**Screening crystals of space group P6_3mc by mean nearest-neighbour distance**

Which of 11 crystals of space group P6_3mc has a mean nearest-neighbour distance of 2.25 Å, within 0.01 Å? The mean nearest-neighbour distance is calculated with HSE06 in the unnamed plane-wave code, one candidate at a time.

Each candidate's mean atomic mass, known beforehand, is given below.

| candidate | mean atomic mass (u) |
|---|---|
| HfNiGe | 103.3 |
| Zn4S3O | 46.7 |
| SiGe | 50.4 |
| TiTaAlC | 67.0 |
| SrNiO3 | 38.9 |
| NbNiGe | 74.7 |
| CuS | 47.8 |
| ZnTe | 96.5 |
| TaNiGe | 104.1 |
| ZnS | 48.7 |
| YScCO | 40.5 |

Earlier results for crystals of space group P6_3mc suggest that a higher mean atomic mass usually comes with a larger mean nearest-neighbour distance. The search uses this.

For ZnS, the first candidate, the mean nearest-neighbour distance comes out as 2.35 Å. Too high. Next comes SrNiO3, with a lower mean atomic mass of 38.9 u. Result: 2.00 Å. Linear estimate: a mean atomic mass of about 45.9 u. Nearest remaining candidate: Zn4S3O, at 46.7 u. Result: 2.13 Å. The last result is too low. A higher mean atomic mass points to CuS (47.8 u), which gives 2.25 Å. The result lies within the tolerance, so this is the crystal being sought.